The aim was to find the thickness of a film with (101) faces at which the mean nearest-neighbour distance of CuO (P4_2/mmc) reached 1.8547 Å, within 0.0020 Å. Each run was a PET-OMat-S calculation in UPET 0.3.1. Only 5.1, 7.7, 10.2 and 12.8 Å were available as settings for the runs.

The search began at 10.2 Å, which gave 1.8936 Å. Since the result was too high and a single run did not show the direction, 12.8 Å was tried next. The value there was 1.9038 Å.

Reversing direction, the next run was made at 7.7 Å, giving 1.8767 Å. Still short of the target, the search went further in the same direction, to 5.1 Å. The value there was 1.8555 Å. This met the target within the tolerance. In all, four runs were made.